Identification of a crystal with a specified band gap among crystals that contain chlorine

The aim is to identify which of 11 crystals that contain chlorine has a band gap of 5.9 eV, within 0.1 eV. The band gap is calculated for one candidate at a time with PBE0@PBE in GPAW 26.7.0. Prior to these calculations, the structures had been relaxed using PBE+D3(BJ).

The mean atomic mass is known for all candidates, as shown in the table.

| candidate | structure | mean atomic mass (u) |
|---|---|---|
| MgCdCl4 | P2/c | 46.4 |
| NbBr2Cl2 | Cm | 64.7 |
| BiTeCl | P6_3mc | 124.0 |
| BeCl2 | Ibam | 26.6 |
| AlGaCl6 | C2 | 38.7 |
| Re3S4Cl | P-1 | 90.3 |
| CdCl2 | CdI2 type | 61.1 |
| NbSbCl8 | Cmmm | 49.8 |
| NbS2Cl2 | C2/m | 45.6 |
| LiBiCl4 | C2/m | 59.6 |
| SnCl4 | P2/c | 52.1 |

In earlier results for crystals that contain chlorine, the mean atomic mass and the band gap mostly move in opposite directions: a higher mean atomic mass goes with a smaller band gap. This trend is used in selecting the next candidate. Starting with SnCl4, a value of 4.4 eV was obtained. To bring the value up, the next pick had a lower mean atomic mass. It was AlGaCl6, whose mean atomic mass was 38.7 u, and the result was 5.9 eV. With this result inside the tolerance, the search among the crystals was concluded after two runs.